Using Stillinger-Weber in LAMMPS, we will search for the share of Se replaced by S at which the mean nearest-neighbour distance of Zn2Hg4Te3Se3 (Pm) comes to 2.5699 Å, allowing a deviation of 0.0030 Å. You cannot pick any value you like here. Runs are possible at 0, 33.3, 66.7 and 100 %, and at no other settings.

Starting at 66.7 %, the result is 2.5451 Å. This value is below the target, and one point alone does not show the direction to move. A second run at 0 % gives 2.6006 Å. From the last two runs, a linear estimate puts the target at roughly 37 %. We take 33.3 %, the nearest available setting, and obtain 2.5680 Å. We are now within the tolerance, which ends the search after three runs.